### Finding a target mean nearest-neighbour distance among crystals of space group P4/mmm that contain tin

Which of 14 crystals of space group P4/mmm that contain tin has a mean nearest-neighbour distance of 3.070 Å, within 0.040 Å? The mean nearest-neighbour distance is calculated for one candidate at a time, with PET-OMAD-S in UPET 0.3.1.

The table below lists the candidates together with their mean atomic mass, which is already known.

| candidate | mean atomic mass (u) |
|---|---|
| Ti2SnPbS6 | 61 |
| RbSn2PCl6 | 57 |
| CaLi2HfSn4 | 88 |
| SrTi2SnS6 | 49 |
| ZrSnPb2O6 | 72 |
| Cs2CdSnCl6 | 71 |
| Cs2SnPbCl6 | 80 |
| LaSnPb2 | 168 |
| Y2InPdSn4 | 109 |
| KYSn2O6 | 46 |
| CaTi2SnS6 | 45 |
| Cd2Sn2TeSe3 | 103 |
| SnPbTeSe | 133 |
| BaTi2SnS6 | 54 |

Earlier results for crystals of space group P4/mmm that contain tin show that those with a higher mean atomic mass mostly have a larger mean nearest-neighbour distance. This guides the choice of the next candidate.

For KYSn2O6, taken first, the result is 2.167 Å.

The value is below the target, which points to a higher mean atomic mass. Accordingly, SnPbTeSe (mean atomic mass 133 u) is calculated and gives 3.097 Å.

Since this is within the tolerance, this crystal is the one that was looked for.